### Finding the pressure that gives BaMgC2O6 (R-3c) the wanted band gap

The goal is to find the pressure at which the band gap for BaMgC2O6 (R-3c) comes to 4.177 eV, within 0.020 eV. I ran PBE calculations in Quantum ESPRESSO 7.5 at several settings. The calculations can only be done at 0, 4, 8, 12 and 16 GPa. Any answer has to come from that set.

The first run, at 0 GPa, gives 4.532 eV.

Since the first run used an extreme setting and its value was too high, the search can only move one way from there. The next run, with 8 GPa, gave 4.316 eV.

The linear estimate from the last two runs is about 13.1 GPa. I used the nearest available setting, 12 GPa, and got 4.240 eV.

From the last two runs, a linear estimate gives about 15.3 GPa. The next run is at 16 GPa, the closest setting available, and it gives 4.187 eV.

That sits within the tolerance of the target, so no further runs are needed. Total: four runs.